The question here is at which biaxial strain in the (11-20) plane the mean nearest-neighbour distance of InAs (wurtzite) comes to 2.628 Å, to within 0.002 Å. Calculations with GFN1-xTB in tblite are used to find it. We are restricted here to a fixed set of settings, namely -2.4, -1.2, 0, +1.2 and +2.4 %.

We start with 0 % and obtain 2.633 Å. The result is too high. Physics helps with the next choice here: stretching a crystal usually moves its atoms apart. Following this, we move to −1.2 %, which gives 2.621 Å. Between −1.2 % and 0 % there is no further setting to try, and the target of 2.628 Å sits between their results without either one being close enough. We therefore report 0 %, whose result of 2.633 Å is the closer one. If the value changed linearly between the two, the target would be reached at about −0.5 %.